Question: which of the 10 crystals that contain hydrogen has a band gap of 5.333 eV, within 0.100 eV? I calculate the band gap with PBEsol+D3(BJ) in SIESTA, one candidate at a time.

The formation energy of every candidate is known from earlier calculations. I list them here.

```
candidate   structure  formation energy (eV/atom)
GaInH6N2F6         Cm                     -1.6900
InH3NF3          Aem2                     -1.6412
PH13C16O2         P-1                     -0.0736
H4C5           P2_1/c                      0.0573
GaH3NF3          Aem2                     -1.7376
AlH3             Pnnm                     -0.0491
NaMgHBr2         Pmmm                     -1.3412
H13C16NO2         P-1                     -0.1529
NaZnHBr2         Pmmm                     -0.9967
NaCdHBr2         Pmmm                     -1.0279
```

Among crystals that contain hydrogen, a higher formation energy has mostly gone with a smaller band gap in earlier results, so I let the formation energy guide my choice.

I begin with PH13C16O2 and get 1.008 eV. Too low. I switch to a lower formation energy, choosing GaH3NF3 at -1.7376 eV/atom: 5.337 eV. This is the crystal sought. Search finished after two runs.